I tried to determine the biaxial strain in the (010) plane at which Si3Ge3N8 (C2) reaches a volume per atom of 10.741 Å³, allowing a deviation of 0.020 Å³. All runs were done with PBE in VASP. Runs were possible only at -1, 0, +1 and +2 %, so I had to choose from these values.

The first calculation was at -1 %, and the result was 10.545 Å³.

Because stretching a crystal usually gives it more volume, and my value was too low, I tried +1 % next and obtained 10.749 Å³.

Since this lies within the tolerance, I took it as the final result and stopped.

From an interpolation between the runs, 10.741 Å³ itself would be reached at about +0.92 %.